**Searching antimony-doped crystals for a given maximum gap near the Fermi level**

The goal is to find, among 12 antimony-doped crystals, a crystal whose maximum gap near the Fermi level is 0.28 eV to within 0.06 eV. The maximum gap near the Fermi level was computed with PBEsol in VASP 6.6.1, candidate by candidate.

The table below lists the distance to the site's neighbours of each candidate, as known from earlier calculations.

| candidate | crystal structure | defect | mean distance to neighbours (Å) |
|---|---|---|---|
| SiGeSn2O8 | Cmmm | Sb-doped, cell of 24 atoms | 2.06 |
| Si2GeN4 | P2_1/m | Sb-doped, cell of 28 atoms | 2.03 |
| CdS2 | Pa-3 | Sb-doped, cell of 24 atoms | 2.42 |
| MgIn2S4 | I4_1/amd | Sb-doped, cell of 28 atoms | 2.83 |
| SiC | wurtzite | Sb-doped, cell of 48 atoms | 2.35 |
| HfSe2 | – | Sb-doped, sheet, cell of 36 atoms | 2.88 |
| KAlSiO4 | P6_3 | Sb-doped, cell of 42 atoms | 1.95 |
| CaMg2Bi2 | P-3m1 | Sb-doped, cell of 30 atoms | 3.04 |
| CdHgSeS | R3m | Sb-doped, −3% biaxial strain in the (0001) plane, cell of 28 atoms | 2.67 |
| Al5AsP4 | I-4m2 | Sb-doped, cell of 30 atoms | 2.60 |
| Si14GeSn | P-42m | Sb-doped, cell of 32 atoms | 2.59 |
| Zn4CdSe4S | R3m | Sb-doped, cell of 30 atoms | 2.80 |

What helps here is that, in earlier results for antimony-doped crystals, a larger distance to the site's neighbours has mostly come with a smaller maximum gap near the Fermi level. So the distance to the site's neighbours can guide which one to check.

The first candidate is Sb-doped Si2GeN4, and its maximum gap near the Fermi level comes out at 1.85 eV. That's above the target. Next is Sb-doped HfSe2, whose distance to the site's neighbours is larger at 2.88 Å, and it gives 0.25 eV. This one meets the target of 0.28 eV, so the search ends here after two runs.